Adjusting biaxial strain in its plane to reach a set minimum direct gap for BiSbSe3 (single layer)

Aim: find the biaxial strain in its plane at which BiSbSe3 (single layer) has a minimum direct gap of 1.075 eV, within 0.007 eV. Calculations with PBEsol in Quantum ESPRESSO. All structures had been relaxed with PBE prior to the calculations. The calculations can be done at -1.2, 0, +1.2 and +2.4 % and at no other settings.

At 0 % the first run gives 1.026 eV. With the value too low and only one run so far, the next run is at -1.2 %. It gives 1.071 eV. That meets the target 1.075 eV within tolerance. Search stopped after two runs.